Which shear strain between [110] and [001] gives BaSrZr2O6 (Fm-3m) a band gap of 3.17 eV, within 0.01 eV? Each run is a PBEsol calculation in GPAW. Runs are limited to 0, +1.12, +2.25 and +3.38 %.

Initial setting 0 % gives 3.21 eV. With the first run at one end of the range and its value too high, there is only one direction left to search. +2.25 % comes next and yields 3.12 eV. From a linear estimate, the target lies at about +1.0 %. Running the nearest setting, +1.12 %: 3.17 eV. This is within the tolerance, so the search ends.